At what pressure does the lattice parameter c of HfCd4SnO8 (P2/m) reach 10.0527 Å, to within 0.0100 Å? We answer this with calculations using SevenNet-l3i5 in SevenNet 0.13.0. We are restricted to the settings 0, 2.5, 5 and 7.5 GPa, and no other runs can be performed.

We begin at 0 GPa and obtain 10.2558 Å. So far the value is too high. Since pressure usually shortens the lattice parameters, the next setting should lie on the side that corrects this, and we therefore try 5 GPa, which gives 10.0509 Å. The result lies within the tolerance, and the search for 10.0527 Å is complete after two runs.